Using PBEsol in VASP 6.6.1, we will search for the biaxial strain in the (100) plane at which the volume per atom of TaCo2Rh (P4/mmm) comes to 12.40 Å³, allowing a deviation of 0.01 Å³. Keep in mind that runs can only be done at the following settings: -0.75, 0, +0.75 and +1.5 %.

To begin, a run at 0 % yields 12.50 Å³.

So far the value is too high. Since stretching a crystal usually gives it more volume, the next setting should lie on the side this points to, so we try -0.75 %. It gives 12.40 Å³. Since this lies within the tolerance, no further runs are needed.